**Finding the pressure at which WS2 (P6_3/mmc) reaches a set volume per atom**

Target: a volume per atom of 17.09 Å³, within 0.04 Å³, for WS2 (P6_3/mmc). Setting varied: pressure. Method: MACE-MPA-0+D3(BJ) in MACE. The accessible settings are limited to 0, 1, 2 and 3 GPa.

At 0 GPa, the first run yields 17.93 Å³.

So far the result is too high. Because pressure lowers the volume per atom, the search moves to 2 GPa. The result there is 17.30 Å³.

A straight line through the last two runs reaches the target at about 2.7 GPa. The nearest available setting, 3 GPa, gives 17.08 Å³.

The value falls within the tolerance, and no further runs are needed.